At which biaxial strain in the (110) plane does the band gap of GaN (zinc blende) come to 1.41 eV within 0.02 eV? This was determined from a series of PBEsol+D3(BJ) calculations performed with the unnamed code. Runs are available at -1.2, 0, +1.2 and +2.4 % and at no other settings.

The initial setting of 0 % results in 1.81 eV. The value exceeds the target. To establish the direction of change, we ran a second calculation at +1.2 %, which yields 1.61 eV. A straight line through the last two runs reaches the target at about +2.4 %. The nearest available setting is +2.4 %, which gives 1.41 eV. This lies within the tolerance, and the search ends here.